Using GPAW with PBE+D3(BJ), we locate the biaxial strain in the (0001) plane at which TaBiSe4 (P-6m2) reaches a volume per atom of 23.1 Å³ to within 0.1 Å³. The available settings are limited to -3, -1.5, 0, +1.5 and +3 %.

At +3 %, the first calculation yields 24.9 Å³.

The current value is too high. Since stretching a crystal usually gives it more volume, the next run uses +1.5 % and gives 24.5 Å³.

A straight line through the last two runs reaches the target at about -3.8 %. The nearest available setting is -3 %, which gives 23.1 Å³.

This value is within the tolerance, which ends the search.